**Finding the strain along [100] under uniaxial stress that gives TiWO4 (Cmmm) the right volume per atom**

The question is which strain along [100] under uniaxial stress gives TiWO4 (Cmmm) a volume per atom of 10.85 Å³, within a tolerance of 0.02 Å³. Each step is a calculation with PET-OMAD-S, carried out in UPET. Because runs can only be performed at 0, +1.5, +3 and +4.5 %, the question comes down to choosing among these settings.

The first run, at 0 %, gives 10.73 Å³. So far the result is too low. Physics offers a guide here: stretching a crystal usually gives it more volume. Following that hint, the next run uses +3 % and yields 10.94 Å³. On a linear estimate, the target lies at about +1.7 %. The nearest setting that can be used is +1.5 %, and it gives 10.84 Å³. That falls inside the tolerance, which brings the search to a close.